### Screening crystals that contain phosphorus by band gap

We want a crystal with a band gap of 0.78 eV, to within 0.05 eV, from a list of 8 crystals that contain phosphorus. The calculations, with vdW-DF-cx in SIESTA 5.4.2, go one candidate at a time. Before these calculations, each structure was relaxed with another method, PBE.

Each candidate comes with a known mean atomic mass, as listed here.

```
candidate,structure,mean atomic mass (u)
MgGeBiP,R3m,84.2
AlIn3As3P,Amm2,78.4
AlGaIn8As8P2,Pm,83.8
Al7Sb4P3,C2,54.9
MgGeSbP,R3m,62.4
AgPS3,C2/m,47.0
AlIn4As4P,Cm,81.7
Al4SbAs2P,Amm2,51.3
```

For crystals that contain phosphorus, earlier results suggest a useful rule: where the mean atomic mass is higher, the band gap is mostly smaller. This helps decide which candidate to try. First in line is AlGaIn8As8P2, with a result of 0.00 eV. The result is below the target. Turning to a crystal with a lower mean atomic mass, we pick MgGeSbP (62.4 u) and get 0.00 eV. Since the value falls short, the search moves to Al4SbAs2P, whose mean atomic mass of 51.3 u is lower. It gives 0.75 eV. The value now falls within the accepted range around the target, so this is the crystal the search was after.